## Target strain normal to the plane for AlSb (zinc blende): a scan over biaxial strain in the (110) plane

The target is a strain normal to the plane of −0.5 % for AlSb (zinc blende), with a tolerance of 0.1 %. The setting varied is the biaxial strain in the (110) plane. Each run uses AM05 in Quantum ESPRESSO. The set of possible settings was limited to -1.5, -0.75, +0.75 and +1.5 %.

At −0.75 %, the calculation yields 0.5 %.

The value obtained so far is too high. Since a crystal that is stretched in a plane usually gets thinner across it, the search moves to +0.75 %. This run gives −0.4 %.

The tolerance is met, and the search stops after two runs.